In this example we had 14 crystals of space group Cm and wanted to find one with a transverse speed of sound of 3.8 km/s, within 0.1 km/s. We calculated the transverse speed of sound with PET-OMat-S in UPET, one candidate at a time.

Earlier calculations had given us the mean nearest-neighbour distance for each candidate. The table below lists them.

| candidate | mean nearest-neighbour distance (Å) |
|---|---|
| Ta2NbW3C6 | 2.222 |
| TaNbP4 | 2.467 |
| Al5Co4Au | 2.429 |
| In4BSb5 | 2.646 |
| Ta2NbAsO10 | 1.880 |
| NaGaHg2Se3S | 2.492 |
| Si6GeSnC4 | 2.012 |
| TiAlIn4As5P | 2.560 |
| CuRh | 2.618 |
| Ag4TeSeS4 | 2.610 |
| Ta2NbWMo2C3N3 | 2.174 |
| Al3GaIn2P6 | 2.408 |
| ZnCdHg3Te4Se | 2.736 |
| CrPd3Pt | 2.726 |

Our choice was guided by earlier results for crystals of space group Cm. In those, a larger mean nearest-neighbour distance had mostly come with a lower transverse speed of sound.

The search started with Al3GaIn2P6. The calculation gave 3.4 km/s.

Too low. We moved to a crystal with a smaller mean nearest-neighbour distance and chose Ta2NbWMo2C3N3, at 2.174 Å. Its result was 3.7 km/s.

Its result fell within the tolerance of the target, and we ended the search after two runs.